The aim is the share of As replaced by P at which PdAs2 (C2/c) has a lattice parameter a of 6.8872 Å, within 0.0100 Å. Runs with LDA in the unnamed plane-wave code are used to find it. The available settings are limited to 0, 25, 50, 75 and 100 %.

Starting at 50 % gives a value of 6.8390 Å. Too low, but the direction is not yet known, so the next run is at 100 %. It gives 6.7228 Å.

A straight line through the last two runs reaches the target at about 29 %. The nearest available setting, 25 %, gives 6.8846 Å. This is within the tolerance. The search ends after three runs.